**Using the share of Mo replaced by Ta to bring the lattice parameter a of WMo (Ama2) to a chosen value**

What we set out to find was the share of Mo replaced by Ta that brought the lattice parameter a of WMo (Ama2) to 5.1301 Å within 0.0050 Å, using PBEsol calculations in GPAW. Only the settings 0, 25, 50, 75 and 100 % are admissible for the calculations.

We opened with a run at 50 %. It returned 5.0909 Å.

The value so far was too low. One point could not tell us the direction, so a second run at 0 % was needed, and it gave 5.0272 Å.

Joining the last two results with a straight line pointed to about 81 % for the target. The run at 75 %, the nearest available setting, gave 5.1093 Å.

We drew a straight line through the last two points, which hit the target near 94 %. We ran at 100 %, the closest setting we had, and got 5.1322 Å.

This was close enough to 5.1301 Å, so no further runs were needed.